# Screening crystals of three elements by refractive index

Which of 12 crystals of three elements has a refractive index of 3.514, within 0.080? Each candidate is calculated in turn. The calculations use LDA in Quantum ESPRESSO. All structures had first been relaxed with PBE+D3(BJ).

The band gap of every candidate is known from earlier calculations. It is listed below.

| candidate | band gap (eV) |
|---|---|
| SrHCl (P4/nmm) | 3.7 |
| WMoS4 (P-6m2) | 0.7 |
| LiHO (P2_1/m) | 4.4 |
| LiHO (P4/nmm) | 4.1 |
| BiBrO (P4/nmm) | 2.0 |
| NaHO (P2_1/m) | 3.2 |
| SrHBr (P4/nmm) | 3.4 |
| CaH2O2 (P-3m1) | 4.1 |
| CdH2O2 (P-3m1) | 1.5 |
| WMoSe4 (P-6m2) | 0.7 |
| RbHO (P2_1/m) | 3.0 |
| ZrNCl (R-3m) | 1.7 |

Among crystals of three elements, a larger band gap mostly goes with a lower refractive index. Earlier results show this. The choice of candidate follows from it.

First candidate: RbHO. The calculation gives 1.597.

That is too low. The next candidate has a smaller band gap. It is WMoS4, with a band gap of 0.7 eV. It gives 3.522.

This crystal is the one sought. The search ends.